Take BaZrO3 (cubic perovskite). Which pressure gives it a minimum optical phonon frequency of 107.7 cm⁻¹, to within 1.0 cm⁻¹? We'll find out by running SevenNet-0 in SevenNet. The choices are 0, 3, 6 and 9 GPa. Those are the only settings we can run.

First run: 0 GPa. Result: 83.1 cm⁻¹. The first run used the extreme setting. Its value came out too low. That leaves one direction. We try 6 GPa and get 100.1 cm⁻¹. A linear estimate from the last two runs says about 8.7 GPa. Closest available is 9 GPa. It gives 107.1 cm⁻¹. That does it. The value at 9 GPa is 107.1 cm⁻¹, within range of 107.7 cm⁻¹.